Finding the biaxial strain in the (0001) plane at which AlGa2In2Sb5 (R3m) has the desired mean nearest-neighbour distance

Calculations with PBE, run in VASP, are used to find the biaxial strain in the (0001) plane that gives AlGa2In2Sb5 (R3m) a mean nearest-neighbour distance of 2.751 Å within 0.001 Å. The runs are restricted to the settings -0.75, 0, +0.75 and +1.5 %. Intermediate values cannot be computed.

At 0 %, the first calculation yields 2.739 Å. The value obtained is too low. Physically, stretching a crystal usually moves its atoms apart. The search accordingly proceeds to +0.75 %, with a result of 2.745 Å.

Drawing a straight line through the last two results places the target at about +1.50 %. The run is made at +1.5 %, the nearest setting, and gives 2.750 Å. The target is 2.751 Å, and this result falls within the tolerance. The search ends after three runs.